Target: a volume per atom of 13.126 Å³ for FeCo6Pt7 (C2/m), within 0.020 Å³. Setting: biaxial strain in the (001) plane. Method: PBEsol in VASP. Calculations are available only at 0, +1, +2 and +3 %.

A first run at 0 % yields 12.987 Å³. The current result is too low. It is known that stretching a crystal usually gives it more volume. The search therefore moves to +1 %, which gives 13.131 Å³. The target is reached within the tolerance. In total, two runs were made.